The aim is to find the biaxial strain in the (0001) plane at which the in-plane stress of LaMg2TaO6 (R-3) reaches 6.41 GPa, within 0.60 GPa. This is determined by calculations with MACE-MPA-0 in MACE. Calculations are available only at the following settings: -2, -1, +1 and +2 %.

An initial calculation at −2 % yields −6.70 GPa.
At this stage the result is too low. It is known that more stretching needs more tensile stress. The search therefore moves to +1 %, where the calculated value is 3.14 GPa.
From the last two points, a linear estimate puts the target at roughly +2.0 %. Using +2 %, the nearest available setting, the calculation gives 6.09 GPa.
The deviation from 6.41 GPa is within the tolerance. The search is therefore complete after three runs.